We look for a crystal among 13 crystals of space group I-4m2 whose density is 14.64 g/cm³, to within 0.40 g/cm³. Candidates are calculated one by one with PBEsol in the unnamed plane-wave code. The mean atomic mass of each candidate is already known and is listed below.

\begin{tabular}{lr}
\hline
candidate & mean atomic mass (u) \\
\hline
TiSiN & 30 \\
Cu2AgIr & 107 \\
BaMgAl3 & 49 \\
TiMoC & 52 \\
Ge4Sn & 82 \\
Al3Ga2P5 & 38 \\
Cd5TeS4 & 82 \\
InNiAu2 & 142 \\
AlGa5In2As8 & 75 \\
InGeSbTe4 & 117 \\
MgZn4S5 & 45 \\
AlGa2In2P5 & 55 \\
SrZnCuGe2 & 72 \\
\hline
\end{tabular}

Earlier results for crystals of space group I-4m2 show that those with a higher mean atomic mass mostly have a higher density. This guides the choice of the next candidate.

First we calculate Al3Ga2P5, which gives 3.06 g/cm³. The value lies below the target. The next candidate, InGeSbTe4, has a higher mean atomic mass of 117 u and yields 6.46 g/cm³. Since the value falls short of the target, InNiAu2 was taken next because of its higher mean atomic mass of 142 u. The result is 14.65 g/cm³. That matches the target of 14.64 g/cm³, so this crystal is the one sought.